The aim is to find which of 15 crystals of space group Pm has a formation energy of -1.117 eV/atom, within 0.030 eV/atom. The formation energy is calculated for one candidate at a time with LDA in SIESTA 5.4.2.

The following table gives the known mean atomic mass of each candidate.

| candidate | mean atomic mass (u) |
|---|---|
| WMoTe4 | 131.70 |
| CoPd3Si3Ge | 66.88 |
| WMoSe4 | 99.28 |
| Mo4TeSe4S3 | 76.96 |
| Ni2PtRuSi4 | 65.73 |
| TaPtAs2Br2 | 114.28 |
| WMoS4 | 68.01 |
| WTeSe | 130.14 |
| CoNiPt2Ge4 | 99.79 |
| Al8Te3Se3S2 | 56.23 |
| Nb3AlGa2N8 | 39.80 |
| Pd3PtSi3Ge | 83.90 |
| NiPd2RuSi4 | 60.62 |
| AlGa3In4Se5S3 | 74.15 |
| Sb4Te2Se3S | 101.12 |

In earlier results for crystals of space group Pm, the mean atomic mass and the formation energy mostly rise together: a higher mean atomic mass comes with a higher formation energy. This is used to select candidates.

For the first candidate, WMoSe4, the formation energy comes out as -0.535 eV/atom.

The result is too high, so the next candidate has a lower mean atomic mass: Nb3AlGa2N8, at 39.80 u. It gives -1.121 eV/atom.

This is within the tolerance. The search ends after two runs with this crystal.